Which of these 10 crystals that contain niobium reaches a degree of spin polarisation near the Fermi level of 57 %? A miss of up to 3 % is allowed. We compute the degree of spin polarisation near the Fermi level of one candidate after another, using LDA in SIESTA. Earlier calculations give the volume per atom of each candidate. They are listed below.

| candidate | structure | volume per atom (Å³) |
|---|---|---|
| Ba2NbFeO6 | P4/mmm | 12.667 |
| NbVTeS3 | P3m1 | 19.065 |
| NbVO4 | Cmmm | 10.516 |
| NbVO4 | I-4m2 | 11.629 |
| NbCrO4 | Cmmm | 10.364 |
| NbCrS4 | Cmmm | 17.788 |
| NbVSe4 | P-6m2 | 20.078 |
| NbFeSn2O6 | P4/mmm | 11.796 |
| NbCrSe4 | Cmmm | 21.308 |
| NbCrTe4 | P2/m | 24.831 |

Earlier results for crystals that contain niobium show a pattern. Those with a larger volume per atom mostly have a lower degree of spin polarisation near the Fermi level. This guides our choice. NbVTeS3 comes first. Its degree of spin polarisation near the Fermi level is 1 %. Too low. The next candidate should have a smaller volume per atom. We take NbCrO4 (10.364 Å³), which gives 70 %. The last two results, joined by a straight line, point to a volume per atom of roughly 12.003 Å³. Next: NbFeSn2O6 (11.796 Å³), result 63 %. A straight line through the last two results puts the target at a volume per atom of about 13.023 Å³. Of the candidates left, Ba2NbFeO6 comes nearest, at 12.667 Å³, and it gave 37 %. No match, then. The volume per atom of the wanted crystal ought to lie between 11.796 Å³ and 12.667 Å³. That follows from the results and from the rule that guided the search. Yet none of the remaining candidates has a volume per atom in that range. The best result was for NbFeSn2O6: 63 %.